To find which of 8 crystals that contain copper reaches a density of 10.922 g/cm³ within 0.200 g/cm³, candidates are calculated in turn with PBE in VASP 6.6.1.

The following table lists the candidates together with their known mean atomic mass.

| candidate | structure | mean atomic mass (u) |
|---|---|---|
| CuAu2Ge3 | P-3m1 | 113 |
| Ni2Cu | I4/mmm | 60 |
| AlCuAgPt | Pmmm | 98 |
| MgCd2CuO4 | Amm2 | 47 |
| InCuO2 | P6_3/mmc | 53 |
| CdCuSb | half-Heusler | 99 |
| CuPt | P4/mmm | 129 |
| AlCuSn2O6 | R3 | 42 |

Earlier results for crystals that contain copper show that those with a higher mean atomic mass mostly have a higher density. This trend guides the choice of the next candidate.

We begin with CuPt, for which the calculation gives 15.463 g/cm³.

Since the last result is too high, AlCuAgPt is chosen next for its lower mean atomic mass of 98 u. The calculation gives 11.032 g/cm³.

That value is close enough to the target of 10.922 g/cm³, so this crystal is the one sought.